The question is which of 11 crystals of three elements reaches an elastic constant C11 of 86.82 GPa, with a tolerance of 10.00 GPa. SevenNet-l3i5 calculations in SevenNet 0.13.0 test one candidate at a time. Each candidate's volume per atom is known from earlier calculations and appears in the following table.

```
candidate	structure	volume per atom (Å³)
Co3Ni3Pt2	P4mm	12.1
Al2SbAs	P-4m2	27.2
ZrAlN2	P-3m1	10.9
TiWC	P3m1	12.6
In2SnTe	I-42d	38.6
Ga6As5P	P3m1	23.2
Hf2TaC3	P-3m1	12.1
AlIn3O6	R3	12.0
HfZnO3	R3c	11.9
Tl3As5O9	P31m	22.6
Co2RuSi6	P-3m1	13.5
```

Earlier results for crystals of three elements show that those with a larger volume per atom mostly have a lower elastic constant C11, and this guides the choice.

The first candidate is HfZnO3, and its elastic constant C11 comes out as 267.50 GPa.

The result is too high. Next is Ga6As5P, whose volume per atom is larger at 23.2 Å³, and it gives 108.48 GPa.

That lies above the target. Choosing a larger volume per atom leads to Al2SbAs, at 27.2 Å³, which gives 88.63 GPa.

This crystal meets the target within the tolerance, which ends the search.